Which of the crystals that contain cobalt had the wanted density

To find which of 11 crystals that contain cobalt reached a density of 5.927 g/cm³, within 0.100 g/cm³, candidates were calculated singly with PBE in GPAW. Before the search, the mean atomic mass was on hand for all candidates:

```
candidate  structure  mean atomic mass (u)
Ti2CoCu         P4mm                 54.55
CoPtSiGe          Pm                 88.68
CoNiIrSi6       I4mm                 53.15
ZrCoRuSi2      I-4m2                 61.48
CoPdSeO          R3m                 65.08
VCo2Ge       Heusler                 60.36
CoNiSiGe          Pm                 54.59
ZnCo2Ge      Heusler                 63.97
Al2CoNi       P4/mmm                 42.90
CoAuAs2S2       P2_1                 78.31
FeCo5          P-3m1                 58.42
```

Among crystals that contain cobalt, a higher mean atomic mass had mostly gone together with a higher density in earlier results. The search made use of this.

First came FeCo5, and its density turned out to be 8.719 g/cm³. That was too high, so the next candidate had a lower mean atomic mass: Al2CoNi, with 42.90 u. It gave 5.962 g/cm³. This crystal met the target, and the search ended there.